# Screening crystals of space group P3m1 for a given effective electron mass

Among 11 crystals of space group P3m1, the search looks for an effective electron mass of 0.328 mₑ, allowing 0.010 mₑ. Each candidate is calculated separately with PBEsol in Quantum ESPRESSO 7.5.

The table lists the minimum direct gap of every candidate, taken from earlier calculations.

| candidate | minimum direct gap (eV) |
|---|---|
| Ga2BP3 | 0.87 |
| YGaIn2N4 | 0.42 |
| Zn2TeSe | 0.45 |
| CdPbTeSe | 1.27 |
| LaYSe3 | 1.61 |
| Mg3BeO4 | 3.95 |
| ZnS | 2.10 |
| YAlInN3 | 1.89 |
| Al3AsP2 | 2.33 |
| Al2GaP3 | 2.02 |
| Al4Ga2As5P | 0.98 |

The choice of the next candidate follows a trend from earlier results for crystals of space group P3m1: where the minimum direct gap is larger, the effective electron mass is mostly larger as well. The first candidate is Al4Ga2As5P. Its effective electron mass comes out as 0.097 mₑ. Too low. A crystal with a larger minimum direct gap is chosen, Al3AsP2 (2.33 eV), and gives 0.319 mₑ. This matches 0.328 mₑ within the tolerance. The search ends here.